Among 12 crystals that contain yttrium, the aim is to find a crystal with a density of 10.7 g/cm³, within 0.1 g/cm³. Each candidate is calculated in turn, using PET-MAD-S 1.6 in UPET 0.3.1.

The mean atomic mass of every candidate is already known and is listed in the table below.

<table>
<tr><th>candidate</th><th>structure</th><th>mean atomic mass (u)</th></tr>
<tr><td>Y2TlP3</td><td>P-6m2</td><td>79.19</td></tr>
<tr><td>YNi2B2C</td><td>I4/mmm</td><td>39.99</td></tr>
<tr><td>YScN2</td><td>C2</td><td>40.47</td></tr>
<tr><td>Y5GaN6</td><td>Cm</td><td>49.86</td></tr>
<tr><td>YSc4InN6</td><td>C2/m</td><td>38.97</td></tr>
<tr><td>YInCu2</td><td>Heusler</td><td>82.70</td></tr>
<tr><td>Y3MgN</td><td>Pm-3m</td><td>61.01</td></tr>
<tr><td>YHfRu2</td><td>P4/mmm</td><td>117.38</td></tr>
<tr><td>Y3Al2InN6</td><td>P3m1</td><td>43.30</td></tr>
<tr><td>YGaN2</td><td>Cm</td><td>46.66</td></tr>
<tr><td>YSc5N6</td><td>Cmmm</td><td>33.14</td></tr>
<tr><td>YCdSn2</td><td>Amm2</td><td>109.68</td></tr>
</table>

Earlier results for crystals that contain yttrium indicate that a higher mean atomic mass mostly goes with a higher density, and the workflow uses this to choose among the candidates.

1. For YSc4InN6, the first crystal calculated, the density is 5.3 g/cm³.
2. With the last result too low, YHfRu2 is chosen next for its higher mean atomic mass of 117.38 u. Its calculation gives 10.6 g/cm³.

With this value the crystal meets the requirement, and no further candidates need to be calculated.